# SrCaTiMnO6 (Pmmm): strain normal to the plane against biaxial strain in the (001) plane

At which biaxial strain in the (001) plane does the strain normal to the plane of SrCaTiMnO6 (Pmmm) reach 0.4 %, within 0.1 %? Calculations with PET-OMat-S in UPET answer this. We can run the calculation at -1.5, -0.75, +0.75 and +1.5 % only.

First run: +0.75 %. Result: −0.4 %.

So far the value is too low. Since a crystal that is stretched in a plane usually gets thinner across it, we move to −0.75 %. The result is 0.4 %.

The result is close enough to 0.4 %. The search ends after two runs.